# Screening crystals of three elements for a target maximum zone-centre phonon frequency without LO shift

Search among 10 crystals of three elements for a maximum zone-centre phonon frequency without LO shift of 158.4 cm⁻¹, within 30.0 cm⁻¹. Method: PBEsol in GPAW 26.7.0, one candidate per run.

Previously calculated mean nearest-neighbour distances of the candidates are as follows.

\begin{tabular}{lrr}
\hline
candidate & structure & mean nearest-neighbour distance (Å) \\
\hline
Ge4Se3S & P4/mmm & 2.717 \\
GaAsS4 & I-4 & 2.213 \\
SiGeO4 & Cmmm & 1.815 \\
RbIn3Se2 & P6/mmm & 3.125 \\
Al3GaSb4 & Amm2 & 2.656 \\
BSbO4 & I-4 & 1.542 \\
Al5AsP4 & I-4 & 2.380 \\
Li2CuBr3 & P-3m1 & 2.675 \\
TaCoRu2 & P4/mmm & 2.669 \\
FeNiF4 & Cmmm & 2.006 \\
\hline
\end{tabular}

Earlier results for crystals of three elements show that those with a larger mean nearest-neighbour distance mostly have a lower maximum zone-centre phonon frequency without LO shift. This guides the choice of candidates.

1. The first candidate is Li2CuBr3, with a maximum zone-centre phonon frequency without LO shift of 356.1 cm⁻¹.
2. Too high. Next is RbIn3Se2, with the larger mean nearest-neighbour distance of 3.125 Å, giving 146.3 cm⁻¹.

With a target of 158.4 cm⁻¹, this crystal meets the criterion, and no further crystals are needed.